The aim is to find which of 12 crystals that contain tantalum has a Debye temperature of 542.38 K, within 10.00 K. The Debye temperature is calculated with PET-MAD-S 1.6 in UPET 0.3.1, one candidate at a time.

For all candidates, the mean atomic mass is known in advance, as shown below.

```
candidate   structure  mean atomic mass (u)
TaVN             P3m1                  82.0
TaVCN          P4/mmm                  64.5
Zr3TaSi3Ge         Pm                  76.4
Ti2Ta2CN3        Pmm2                  64.0
TaNbB2         P4/mmm                  73.9
Ta2NbRu3       P4/mmm                 126.3
TaW3             Ama2                 183.1
TaMo2            Fmmm                 124.3
Ta3Nb3C2N          P3                  95.5
ZrTaV4          F-43m                  79.3
Ta2W2Mo          Fmm2                 165.1
TaVP2            Pmm2                  73.5
```

In earlier results for crystals that contain tantalum, candidates with a higher mean atomic mass have mostly had a lower Debye temperature. This is used here to narrow the choice.

The search starts with TaVN. Its calculated Debye temperature is 407.41 K. The value is below the target. The next candidate therefore has a lower mean atomic mass: Ti2Ta2CN3, at 64.0 u, gives 587.61 K. A straight line through the last two results puts the target at a mean atomic mass of about 68.5 u. Of the crystals left, TaVCN comes nearest (64.5 u), and it gives 537.39 K. Its result matches the target of 542.38 K within the tolerance, so the search stops after three runs with this crystal.